The 11 crystals that contain boron are searched for a Young's modulus of 168 GPa, within 7 GPa, by calculating one candidate at a time with rVV10 in the unnamed code.

For each candidate, the volume per atom from earlier calculations is as follows.

| candidate | structure | volume per atom (Å³) |
|---|---|---|
| BN | P6_3/mmc | 9.168 |
| B2PN | C2/m | 12.727 |
| B3P2N | Cmcm | 13.896 |
| BN | P-6m2 | 9.086 |
| BN | wurtzite | 6.037 |
| AlBP2 | P-4m2 | 16.203 |
| AlB5N6 | P-62m | 9.845 |
| InBPN | P-6m2 | 18.212 |
| BAs | zinc blende | 14.121 |
| B6PN5 | R32 | 10.518 |
| BP | R3m | 16.700 |

Earlier results for crystals that contain boron show that a larger volume per atom mostly goes with a lower Young's modulus. This guides the choice among the candidates. B6PN5 comes first and gives 176 GPa. Too high, hence a larger volume per atom. B3P2N, at 13.896 Å³, gives 133 GPa. Since the value is too low, the search moves to a smaller volume per atom: B2PN (12.727 Å³), giving 143 GPa. Volume per atom of the wanted crystal, as inferred from the results and the search rule: between 10.518 Å³ and 12.727 Å³. No untried candidate lies in this range, so the search stops here. The closest value, 176 GPa, belongs to B6PN5.